TiAl (P4/mmm): solving for the pressure that yields a given product of resistivity and mean free path

The question here is at which pressure the product of resistivity and mean free path of TiAl (P4/mmm) reaches 8.1 ×10⁻¹⁶ Ω m², within 0.1 ×10⁻¹⁶ Ω m². We answer it with PBEsol calculations in Quantum ESPRESSO 7.5. The settings available for a run are 0, 5, 10, 15 and 20 GPa, and nothing in between.

Running at 20 GPa first, we obtain 7.7 ×10⁻¹⁶ Ω m².

With the first run at the end of the range already too low, every remaining candidate lies on one side. The workflow picks 15 GPa and obtains 7.8 ×10⁻¹⁶ Ω m².

From the last two runs, a linear estimate lands at about 0.0 GPa. The closest setting we have is 0 GPa. There the value is 8.6 ×10⁻¹⁶ Ω m².

A linear estimate from the last two runs suggests 9.4 GPa. The nearest setting on offer is 10 GPa, and it gives 8.1 ×10⁻¹⁶ Ω m².

This is within the tolerance of the target, so the search stops here.